Suppose we need a change in volume per atom of 0.400 %, within 0.100 %, and have 15 antimony-doped crystals that contain tin to choose from. Using r2SCAN in the unnamed code, we calculate the change in volume per atom of one candidate after another.

From earlier calculations we already know the distance to the site's neighbours for each candidate:

```
candidate	crystal structure	defect	mean distance to neighbours (Å)
Mg2SiSnO6	R3	Sb-doped, cell of 40 atoms	2.10
Si3SnO8	P2/m	Sb-doped, cell of 48 atoms	2.06
Sr4SnO6	R-3c	Sb-doped, cell of 44 atoms	2.16
Ge11Sn5	Pmm2	Sb-doped, cell of 32 atoms	2.70
Si5Ge4Sn	Imm2	Sb-doped, cell of 50 atoms	2.63
SiGe6Sn	P3m1	Sb-doped, cell of 32 atoms	2.64
Cu2HgSnS4	I-42m	Sb-doped, cell of 32 atoms	2.55
SnPb4Te2S3	Fmm2	Sb-doped, cell of 30 atoms	3.13
Si3Sn	R3m	Sb-doped, cell of 32 atoms	2.69
Si7SnC8	F-43m	Sb-doped, cell of 32 atoms	2.10
Nb3Sn	Pm-3n	Sb-doped, cell of 32 atoms	2.95
Hf2SiSnO8	I-4m2	Sb-doped, cell of 48 atoms	1.94
Si2GeSnC2	P3m1	Sb-doped, cell of 54 atoms	2.44
HfSn3S8	R-3m	Sb-doped, cell of 48 atoms	2.87
GeSn2Te4	P-1	Sb-doped, cell of 35 atoms	3.08
```

In earlier results for antimony-doped crystals that contain tin, the change in volume per atom mostly falls as the distance to the site's neighbours rises, so a larger distance to the site's neighbours points to a smaller change in volume per atom. This guides our choice. Starting with Sb-doped Cu2HgSnS4, we get a change in volume per atom of 0.763 %. This lies above the target. A crystal with a larger distance to the site's neighbours comes next, namely Sb-doped SiGe6Sn (2.64 Å), and the result is 0.454 %. That is close enough to the target of 0.400 %, so this crystal is the answer.